This search aims to find which of 14 indium-doped crystals reaches a change in volume per atom of 1.70 %, to within 0.10 %. The calculations use PBEsol in VASP, one crystal after another. The table below gathers the distance to the site's neighbours of each candidate, taken from earlier calculations.

| candidate | crystal structure | defect | mean distance to neighbours (Å) |
|---|---|---|---|
| Li4TiO4 | Cmcm | In-doped, cell of 36 atoms | 2.04 |
| AuPd | R-3m | In-doped, +0.8% biaxial strain in the (0001) plane, cell of 32 atoms | 2.84 |
| Zn2GeSnO6 | R3 | In-doped, cell of 40 atoms | 2.08 |
| ZrHfO4 | Pban | In-doped, cell of 24 atoms | 2.11 |
| GeSnO4 | I-4m2 | In-doped, cell of 30 atoms | 2.12 |
| SiGeO4 | I4_1md | In-doped, cell of 36 atoms | 2.05 |
| Cd4TeSe2S | P3m1 | In-doped, cell of 32 atoms | 2.64 |
| SrCdPI | Pmm2 | In-doped, cell of 32 atoms | 2.54 |
| BaZrO3 | cubic perovskite | In-doped, cell of 40 atoms | 2.15 |
| CeZr3O8 | Amm2 | In-doped, cell of 24 atoms | 2.30 |
| MgAl2 | I4_1/amd | In-doped, +1.5% biaxial strain in the (001) plane, cell of 24 atoms | 2.83 |
| TiSi2 | Cmcm | In-doped, cell of 30 atoms | 2.81 |
| Fe3Sn | Fm-3m | In-doped, cell of 32 atoms | 2.57 |
| La4Sb3 | I-43d | In-doped, cell of 28 atoms | 3.35 |

Among indium-doped crystals, the distance to the site's neighbours and the change in volume per atom tend to move in opposite directions in earlier results, so a larger distance to the site's neighbours points to a smaller change in volume per atom. This helps decide where to look.

1. The calculation begins with In-doped SrCdPI and returns 0.52 %.
2. Since the value is below the target, the search moves to a crystal with a smaller distance to the site's neighbours, namely In-doped Zn2GeSnO6 (2.08 Å), which gives 2.87 %.
3. Joining the last two results with a straight line points to a distance to the site's neighbours of about 2.31 Å. Among those still untried, In-doped CeZr3O8 (2.30 Å) is nearest, and its result is 1.15 %.
4. A linear estimate places the target at a distance to the site's neighbours of around 2.23 Å, so the next candidate is In-doped BaZrO3, whose distance to the site's neighbours is 2.15 Å. It gives 0.36 %.
5. With In-doped BaZrO3, the value went the wrong way, which shows that the distance to the site's neighbours is not the only thing that matters. Even so, the search carries on. Since the value is below the target, the search moves to a crystal with a smaller distance to the site's neighbours, namely In-doped ZrHfO4 (2.11 Å), which gives 1.71 %.

That is within the tolerance, so this crystal is the one the search was looking for, found after five runs.